# Screening crystals of space group Cm by maximum zone-centre phonon frequency without LO shift

Goal: find which of 13 crystals of space group Cm has a maximum zone-centre phonon frequency without LO shift of 187.08 cm⁻¹, within 30.00 cm⁻¹. We calculate the maximum zone-centre phonon frequency without LO shift one candidate at a time with PET-OMAD-S in UPET 0.3.1.

The mean atomic mass of each candidate is already known:

| candidate | mean atomic mass (u) |
|---|---|
| TaAgW3 | 168.07 |
| ReW3O12 | 58.11 |
| Na2MgSnSe3S | 57.25 |
| HfTiC2 | 62.59 |
| Al2B3AsN4 | 21.73 |
| W2MoSi5Ge | 75.19 |
| AlIn4Sb5 | 109.51 |
| Zr3HfC2N2 | 63.02 |
| Si2Ge3C | 47.68 |
| Al3Ga2As2P3 | 46.32 |
| Ta2SbPS2 | 96.46 |
| TaNbN | 95.95 |
| MgCd7Te5Se3 | 105.38 |

Earlier work on crystals of space group Cm suggests a rule of thumb: where the mean atomic mass is higher, the maximum zone-centre phonon frequency without LO shift is mostly lower. We follow it here. Run 1 is Al2B3AsN4, and the maximum zone-centre phonon frequency without LO shift comes out as 1004.53 cm⁻¹. The last result is above the target, so the search moves to a higher mean atomic mass. AlIn4Sb5, with 109.51 u, gives 294.79 cm⁻¹. Too high, so we chose TaAgW3, with a higher mean atomic mass of 168.07 u. It gives 190.03 cm⁻¹. This one fits 187.08 cm⁻¹ within the tolerance, so the search ends here after three runs.